# Screening crystals of space group P1 by effective electron mass

We search 12 crystals of space group P1 for one with an effective electron mass of 0.45 mₑ, within 0.03 mₑ. One candidate at a time is calculated with PBEsol in VASP 6.6.1. The following table gives the band gap of the candidates, taken from earlier calculations.

<table>
<tr><th>candidate</th><th>band gap (eV)</th></tr>
<tr><td>Zn4Cd6Te3SeS6</td><td>0.7</td></tr>
<tr><td>HfSiSnO6</td><td>3.2</td></tr>
<tr><td>HfSiGe2N4O2</td><td>3.1</td></tr>
<tr><td>ScAlGa2O6</td><td>3.0</td></tr>
<tr><td>Na3LiB4O8</td><td>4.4</td></tr>
<tr><td>Cs4H4Se3SO16</td><td>3.7</td></tr>
<tr><td>ZnCd3HgTe5</td><td>0.4</td></tr>
<tr><td>KCrSbAsS7</td><td>0.4</td></tr>
<tr><td>MgHgSi2S5O</td><td>0.7</td></tr>
<tr><td>ScInSiGeO7</td><td>3.3</td></tr>
<tr><td>TiSiGeSnO8</td><td>3.2</td></tr>
<tr><td>GaInP2N4O2</td><td>3.0</td></tr>
</table>

The choice is guided by earlier results for crystals of space group P1. In these, the crystals with a larger band gap mostly also have a larger effective electron mass.

Candidate 1 is Cs4H4Se3SO16, with a calculated effective electron mass of 0.75 mₑ. To lower the result, we choose a smaller band gap. The candidate ScAlGa2O6 (3.0 eV) gives 0.35 mₑ. The value is short of the target, so a crystal with a larger band gap comes next. For ScInSiGeO7, with 3.3 eV, the result is 0.43 mₑ. This matches the target of 0.45 mₑ within the tolerance, so this crystal is the one we are looking for.